Problem: find the biaxial strain in its plane for which the mean nearest-neighbour distance of NiPtO4 (single layer) is 1.940 Å, within 0.002 Å. Method: calculations with PET-MAD-S 1.6, carried out in UPET 0.3.1. Only the settings 0, +1, +2 and +4 % are available for the runs, so the answer has to be one of these.

We start at 0 %. The result is 1.906 Å. It is known that stretching a crystal usually moves its atoms apart. Since the value so far is too low, this points the search toward +2 %, and that setting gives 1.922 Å.

A straight line through the last two runs reaches the target at about +4.2 %. The nearest available setting is +4 %, which gives 1.939 Å. This is within the tolerance of the target, so the search ends here.